The question was at which strain along [100] under uniaxial stress the density of GaAlN2 (Pmn2_1) reached 4.661 g/cm³, within 0.006 g/cm³. We answered it with PET-OMat-S calculations in UPET 0.3.1. Runs were possible only at -2.4, -1.2, 0, +1.2 and +2.4 %.

First we tried 0 %. That gave 4.630 g/cm³.
Stretching a crystal usually lowers its density. The value so far was too low, so this fixed the side to search. We ran −1.2 % and obtained 4.663 g/cm³.
The result was close enough to the target of 4.661 g/cm³. The search ended after two runs.
Interpolating between the runs, exactly 4.661 g/cm³ would have been reached at about −1.13 %.